# Biaxial strain in the (010) plane required for a given minimum direct gap in BaTiO3 (Amm2)

Target: minimum direct gap of BaTiO3 (Amm2) equal to 4.060 eV, within 0.005 eV. The biaxial strain in the (010) plane needed is found from HSE06 calculations in VASP. Prior to these calculations, all structures had been relaxed with PBEsol. The available settings are limited to -1, 0, +1 and +2 %.

Run 1, at 0 %: 3.991 eV. Below target. To learn the direction, −1 % is tried next: 3.961 eV. By a straight line through the two latest results, the target lies at about +2.3 %. The run at +2 %, nearest to it, gives 4.058 eV. The result lies within the tolerance of the target, so the search was ended after three runs.